## Searching crystals that contain aluminium for a wanted band gap

This entry follows a search through 11 crystals that contain aluminium for a band gap of 0.89 eV, within 0.08 eV. Each candidate is calculated in turn with vdW-DF-cx, using Quantum ESPRESSO 7.5. The crystal structures were relaxed with PBE before these calculations. We already have the mean atomic mass for all candidates, as shown here:

| candidate | structure | mean atomic mass (u) |
|---|---|---|
| Al4SbPN2 | P3m1 | 36.1 |
| ScAlIn2N4 | P3m1 | 44.7 |
| Al2In3Sb2As3 | R3m | 86.7 |
| Al3InN4 | P-6m2 | 31.5 |
| Al4SbAs2P | P3m1 | 51.3 |
| Al3Cu | R-3m | 36.1 |
| AlGaSb2N4 | Pm | 49.5 |
| AlP | wurtzite | 29.0 |
| GaAlN2 | Cm | 31.2 |
| AlInB2N4 | R3m | 27.4 |
| YAlIn2N4 | P3m1 | 50.2 |

For crystals that contain aluminium, earlier results point to a rule: a higher mean atomic mass usually means a smaller band gap. That guides the choice of candidates. A first calculation for AlGaSb2N4 gives a band gap of 0.52 eV. The result is below the target, so the next candidate should have a lower mean atomic mass. ScAlIn2N4, with 44.7 u, comes out at 0.90 eV. That matches the target of 0.89 eV, so the search ends here.